### On the biaxial strain in the (0001) plane required for a given volume per atom of Si3C (R3m)

For Si3C (R3m), the biaxial strain in the (0001) plane is sought at which the volume per atom equals 14.377 Å³ within a tolerance of 0.050 Å³. The calculations are done with PBE in VASP 6.6.1. A run may be performed at each of the settings -2.4, -1.2, 0, +1.2 and +2.4 %, but at no other setting.

The initial calculation at +2.4 % yields 15.332 Å³.
The result so far is too high, and since stretching a crystal usually gives it more volume, the setting +1.2 % is the appropriate next step. It gives 15.053 Å³.
Drawing a straight line through the last two points puts the target near −1.7 %. The next run is therefore made at −1.2 %, the nearest available setting, and gives 14.570 Å³.
Taking the last two runs and assuming a straight line, the target is expected near −2.2 %. The nearest possible setting is −2.4 %, and it gives 14.345 Å³.
This is within the tolerance, and the search ends here.